The goal is a maximum zone-centre phonon frequency without LO shift of 394 cm⁻¹, within 1 cm⁻¹, for SiGe (Cm), and the setting we vary is the biaxial strain in the (010) plane. All runs use MACE-MPA-0 in MACE. Because runs can only be done at -1.6, -0.8, 0, +0.8 and +1.6 %, the question has to be settled at one of these settings.

At 0 %, the first calculation yields 401 cm⁻¹. Because the result is too high and the trend is not yet known, a second calculation follows at +0.8 %, with 394 cm⁻¹. With that, the result sits within the tolerance of the target, and the search closes after two runs.